Among 12 crystals that contain titanium, one with a longitudinal speed of sound of 5.697 km/s, within 0.100 km/s, was sought by calculating candidates in sequence with SevenNet 0.13.0 and SevenNet-0.

For each candidate, the volume per atom was already available from earlier calculations. These values are as follows.

| candidate | structure | volume per atom (Å³) |
|---|---|---|
| TiVO4 | C2/c | 10.57 |
| TiTaNbN3 | Amm2 | 10.72 |
| ZrTiCrN3 | Imm2 | 10.42 |
| ZrTi2NiSi4 | Pm | 15.76 |
| HfTiW2Si4 | Pmm2 | 15.60 |
| TiMo | Cmmm | 16.05 |
| TiNb2CN2 | P-6m2 | 10.97 |
| Ti2TaPd3Si2Ge | Pm | 15.31 |
| Sr3TiRu2O9 | Cmmm | 12.47 |
| TiNbRuMo | F-43m | 15.86 |
| TiMo | CsCl type | 15.82 |
| TiRu | CsCl type | 14.69 |

Earlier results for crystals that contain titanium show that those with a larger volume per atom mostly have a lower longitudinal speed of sound, and I used this to guide the choice.

A first calculation for TiVO4 gave 7.651 km/s. With the result too high, a larger volume per atom was called for, and TiRu (14.69 Å³) came next, giving 5.775 km/s. This crystal is the one that was sought, and the search ended after two runs.